For GaSb (zinc blende), the band gap depends on strain along [001] under uniaxial stress. The aim is a value of 0.71 eV, within 0.01 eV. The calculations are done with HSEsol in VASP. These calculations used fixed structures. They had been relaxed earlier with PBEsol. The settings at which a calculation may be performed are restricted to 0, +1, +2 and +3 %.

The first result is 0.84 eV. It comes from the run at 0 %. The first run used a setting at one end of the range. Its result was too high. Only settings on one side remain. The next run uses +1 %. It gives 0.77 eV. A straight line through the last two runs reaches the target at about +1.9 %. The nearest available setting is +2 %. It gives 0.71 eV. This is within the tolerance. The search ends here.

Here are all the runs described above. They are listed in the order they were made.

```
strain (%)  band gap (eV)
0                    0.84
1                    0.77
2                    0.71
```